# Finding the pressure that gives SiO2 (Pa-3) a chosen density

Runs with AM05 in VASP are used to find the pressure that brings the density of SiO2 (Pa-3) to 4.60 g/cm³, within 0.01 g/cm³. The choice is limited to 0, 1.5, 3 and 6 GPa, since runs are possible only there.

The search starts at 0 GPa, which gives 4.52 g/cm³.

So far the result is too low, and pressure raises the density. The search therefore continues with 3 GPa, giving 4.56 g/cm³.

Through the last two results, a straight line meets the target at about 6.0 GPa, so the next run is at 6 GPa. It gives 4.60 g/cm³.

The result is within the tolerance, and no further run is needed.